Our aim was to tune the biaxial strain in the (001) plane until the strain normal to the plane of Si11C (Pm) came within 0.040 % of −0.298 %. All runs were done in MACE with MACE-MPA-0. Our choice was restricted to the settings we could actually run, which were -1, -0.5, +0.5 and +1 %.

The run at +0.5 % comes out at −0.212 %.

Since a crystal that is stretched in a plane usually gets thinner across it and our value was too high, it made sense to try +1 % next. That run gave −0.413 %. So the search ends without a match. The results for the neighbouring settings +0.5 % and +1 % bracket −0.298 %, but both are outside the tolerance. We report +0.5 %, which is closest with −0.212 %. A straight-line estimate between the two gives about +0.71 %.